The question is which of 12 films that contain selenium has a minimum direct gap within 0.1 eV of 0.6 eV. PBE calculations in VASP 6.6.1 are done for one candidate at a time.

Values of the mean nearest-neighbour distance from earlier calculations are available for the candidates and are summarised below.

```
candidate         crystal structure    film  mean nearest-neighbour distance (Å)
Zn3Be3Se2S4(010)                 Cm  11.2 Å                                 2.16
MgZn4Te4Se(100)                Imm2   8.7 Å                                 2.60
CdSe2(001)                     Pa-3  10.1 Å                                 2.53
InCuSeS(010)                     Cc   4.1 Å                                 2.36
Zn2SeS(11-20)                  P3m1   3.9 Å                                 2.30
MgZnSeS(11-20)                  R3m   4.0 Å                                 2.34
Mg3Se2S(11-20)                 P3m1   8.3 Å                                 2.47
Al2SeS(100)                  Pmn2_1   3.7 Å                                 2.29
Zn2TeSe(11-20)                 P3m1   6.3 Å                                 2.48
Cd3TeSeS(010)                  Imm2   4.4 Å                                 2.59
ZnHg2SeS2(11-20)               P3m1   8.3 Å                                 2.45
Hg2TeSe(11-20)                  R3m   9.1 Å                                 2.69
```

Earlier results for films that contain selenium show that those with a larger mean nearest-neighbour distance mostly have a smaller minimum direct gap. This was used to guide the choice.

CdSe2(001) is calculated first. Its minimum direct gap is 0.9 eV.

Because the result is too high, MgZn4Te4Se(100) is calculated next, as its mean nearest-neighbour distance of 2.60 Å is larger. It gives 1.6 eV.

The value for MgZn4Te4Se(100) is further from the target than expected from its mean nearest-neighbour distance, which shows that mean nearest-neighbour distance is not all that counts. Since the value is too high, the next candidate should have a larger mean nearest-neighbour distance. Hg2TeSe(11-20) (2.69 Å) is chosen and gives 0.6 eV.

The search ends here, as this crystal fits the target. In total, three runs were made.